Target maximum zone-centre vibration frequency for ZrB2 (P6/mmm): a search over share of Zr replaced by Ta

At which share of Zr replaced by Ta does the maximum zone-centre vibration frequency of ZrB2 (P6/mmm) come to 783 cm⁻¹, within 1 cm⁻¹? Calculations with PBEsol, run in VASP, are used to settle this. Calculations are limited to a fixed set of settings, namely 0, 33.3, 66.7 and 100 %.

At 100 %, the starting point, the result is 808 cm⁻¹. With the starting setting at the edge of what is available and its result above the target, the search can only proceed in one direction. It moves to 66.7 %, where the calculation returns 804 cm⁻¹.

Continuing in the same direction, which proved correct but insufficient, the run at 33.3 % yields 797 cm⁻¹. The value approached the target but did not reach it, so the next run is made further along, at 0 %, giving 783 cm⁻¹. The result is within the tolerance, so the workflow accepts it and stops the search.